The aim is to find the strain along a shortest lattice vector under uniaxial stress at which the density of states near the Fermi level of ReWMo2S8 (single layer) reaches 0.250 states/eV per atom, within 0.002 states/eV per atom. This is determined by a series of r2SCAN+rVV10 calculations in VASP. Prior to these calculations, all structures were relaxed with r2SCAN. Calculations are available only at the following settings: -2, -1, 0, +1 and +2 %.

Starting at 0 %, one obtains 0.276 states/eV per atom. As the result exceeds the target and its dependence on the setting is not yet known, a second point is taken at -1 %, which gives 0.327 states/eV per atom.

Since the last change led away from the target, +1 %, on the other side, is tried next and gives 0.249 states/eV per atom. This agrees with the target of 0.250 states/eV per atom within the tolerance, and the search ends after three runs.

The runs described above are listed below in the order in which they were carried out.

| strain (%) | DOS within 0.2 eV of the Fermi level (states/eV per atom) |
|---|---|
| 0 | 0.276 |
| -1 | 0.327 |
| 1 | 0.249 |